# Protocol: the strain along [110] under uniaxial stress needed for a target maximum zone-centre phonon frequency without LO shift of TiCoSb (half-Heusler)

I want to find the strain along [110] under uniaxial stress at which TiCoSb (half-Heusler) has a maximum zone-centre phonon frequency without LO shift of 259.85 cm⁻¹, within 0.20 cm⁻¹. For this, I run r2SCAN calculations in the unnamed plane-wave code. I can run the calculations only at the following settings: -2.4, -1.2, 0, +1.2 and +2.4 %.

The first run, at 0 %, gives 261.11 cm⁻¹. With the value above the target and only one run done, I probe at −2.4 %. The result is 273.07 cm⁻¹. The last step went the wrong way, so I go to +2.4 %, on the other side. It gives 259.93 cm⁻¹. That meets the target of 259.85 cm⁻¹ within the tolerance, and the search ends after three runs.

All runs described so far are summarized below in the order in which I carried them out.

| strain (%) | max. phonon at Γ, no LO shift (cm⁻¹) |
|---|---|
| 0 | 261.11 |
| −2.4 | 273.07 |
| 2.4 | 259.93 |